## Strain along [111] under uniaxial stress required for a target transverse strain in Al3Co (Cu3Au type)

This memo describes a search for the strain along [111] under uniaxial stress at which Al3Co (Cu3Au type) has a transverse strain of 0.4 %, within 0.1 %. Each run is a calculation with PBEsol in GPAW. Calculations can be run only at the following settings: -3, -1.5, +1.5 and +3 %.

The search begins at +3 %. The result is -0.8 %. The value so far is too low. Since a crystal that is stretched in one direction usually shrinks across it, the next run moves to +1.5 %, which gives -0.4 %.

A linear estimate from the last two runs puts the target at about -1.5 %. We run the nearest available setting, -1.5 %, and get 0.4 %. That result is close enough to 0.4 %, and the search stops.

The table below lists every run described above, in the order in which they were carried out.

| strain (%) | transverse strain (%) |
|---|---|
| 3 | -0.8 |
| 1.5 | -0.4 |
| -1.5 | 0.4 |